**Adjusting the share of I replaced by Br to reach a target mean nearest-neighbour distance in BiSbI6 (single layer)**

The task was to determine the share of I replaced by Br that brings the mean nearest-neighbour distance of BiSbI6 (single layer) to 2.873 Å within 0.009 Å. I used PBE in GPAW for this. Only the settings 0, 16.7, 50, 83.3 and 100 % can be run, and no values in between.

The starting point was 100 %, where the result was 2.855 Å. 83.3 % was tried next, because the first run, made at the end of the range of settings, gave a value that was too low and left candidates on one side only. It gave 2.877 Å. As this is within the tolerance, no further runs were needed. The search took two runs in total. If one interpolates between the runs, a value of exactly 2.873 Å corresponds to about 86.3 %.